Our aim was to tune the biaxial strain in the (001) plane until the density of BaCaTi2O6 (Amm2) came within 0.005 g/cm³ of 5.007 g/cm³. All runs were done in VASP 6.6.1 with r2SCAN. The calculations could be done at -1.5, -1, -0.5 and 0 % only.

We started at −1 % and got 5.073 g/cm³. Since stretching a crystal usually lowers its density and our value was too high, it made sense to try −0.5 % next. That run gave 5.037 g/cm³. A linear estimate based on the last two runs gives about −0.08 %. We ran 0 %, as close to that as possible, and obtained 5.004 g/cm³. We stopped here, since this result is within the tolerance. In total the search took three runs.